We look for a crystal with a density of 6.3 g/cm³, give or take 0.2 g/cm³, among 11 crystals of space group I4mm. The calculations use PBE in CP2K and are done for one candidate at a time. For each candidate, the mean atomic mass is known in advance. It is listed here.

```
candidate       mean atomic mass (u)
CeGaNi2P                       71.64
YAlInP3                        53.94
Ta3NbGe4Bi2Sb2                132.31
In2Ni3Au                      100.45
Ti2VSi5Ge                      39.97
YAlInSb3                       99.33
BaSrRuO4                       55.72
SnPb2TeS2                     120.80
ZrMoS5                         49.64
ZrWO5                          50.72
TiCoNiSi6                      37.11
```

For crystals of space group I4mm, earlier results suggest that the density tends to be higher when the mean atomic mass is higher. We let this guide the search.

The first candidate is Ti2VSi5Ge, and its density comes out as 4.7 g/cm³. The result is below the target. The next candidate should have a higher mean atomic mass, so we take BaSrRuO4 (55.72 u) and obtain 6.2 g/cm³. This crystal meets the requirement, and we stop here after two runs.